The task here is to find the strain along [11-20] under uniaxial stress at which the volume per atom of ZnSnBi2O6 (R3) comes to 14.030 Å³, within 0.005 Å³. We answer it by calculation with MACE-MPA-0 in MACE. For this question the available settings are 0, +0.5, +1 and +1.5 %, and the answer must be drawn from among them.

We begin at 0 % and obtain 14.020 Å³.

The value so far is too low. Since stretching a crystal usually gives it more volume, the next setting lies on the side that corrects this, and it is +1 %. It gives 14.098 Å³.

With the target between the values at 0 % and +1 %, the next step is +0.5 %, lying between these two. It yields 14.032 Å³.

The result meets the target of 14.030 Å³ within the tolerance, which ends the search after three runs.

For completeness, interpolation between the runs gives about +0.417 % for exactly 14.030 Å³.